Question: which of the 11 crystals of space group Cmc2_1 has a band gap of 1.21 eV, within 0.20 eV? The band gap is calculated with LDA in VASP 6.6.1, one candidate at a time.

Volume per atom of the candidates, from earlier calculations:

| candidate | volume per atom (Å³) |
|---|---|
| TiNbMn2Fe2 | 11.9 |
| LiSi2N3 | 9.5 |
| CsHgSbSe3 | 29.7 |
| GaInO3 | 11.9 |
| Si3GeC2 | 13.0 |
| Na2SiO3 | 12.3 |
| GaInTe3 | 30.4 |
| K2Se3 | 27.3 |
| LuTaO4 | 12.7 |
| WP2 | 14.4 |
| MgZn2O3 | 11.5 |

The choice is guided by earlier results for crystals of space group Cmc2_1, in which those with a larger volume per atom mostly have a smaller band gap. Starting with WP2, the band gap comes out as 0.00 eV. Since the last result is too low, the next candidate has a smaller volume per atom: LiSi2N3, at 9.5 Å³, giving 4.97 eV. The linear estimate for the volume per atom is about 13.2 Å³, and of the remaining candidates Si3GeC2 comes nearest, with 13.0 Å³. It gives 1.07 eV. This crystal is the one sought, and the search ends.